### Finding a target density among crystals of space group P-3m1

Using MACE 0.3.16 with MACE-MPA-0+D3(BJ), we calculate the density of 11 crystals of space group P-3m1 one at a time, until one reaches 5.4 g/cm³ within 0.2 g/cm³.

The following table shows the mean atomic mass for all candidates, taken as known.

```
candidate   mean atomic mass (u)
Mg3ZnSi2O8                    23
LaIn2SbO6                     59
Ce2HfO6                       62
LaIn2PO6                      50
SrMg2As2                      57
BaSr2Ti3O9                    40
LaLuO3                        72
BaSr2Zr3O9                    49
BaSr2Hf3O9                    66
Al2SeS                        41
Sr3ZrTi2O9                    40
```

Among crystals of space group P-3m1, a higher mean atomic mass has mostly gone together with a higher density in earlier results. This helps us decide which candidate to try next. Our starting candidate is Mg3ZnSi2O8. Its density turns out to be 3.6 g/cm³. We are below the target, and a crystal with a higher mean atomic mass comes next: BaSr2Ti3O9, at 40 u. Its result is 5.4 g/cm³. With this, the target of 5.4 g/cm³ is met, and the search among the crystals ends.